To find the biaxial strain in the (100) plane at which the volume per atom of Mg3Zn5O8 (Cm) is 11.69 Å³, within 0.01 Å³, I ran a series of calculations with PBEsol in VASP. Runs are possible only at -2.25, -1.5, -0.75 and 0 %, so that is the set of settings to choose from.

At 0 %, the first calculation came out at 11.86 Å³.

The value so far was too high, and since stretching a crystal usually gives it more volume, the next setting had to lie on the side that corrects this. I chose −1.5 %, which gave 11.69 Å³.

Since this lies within the tolerance, the search was complete after two runs.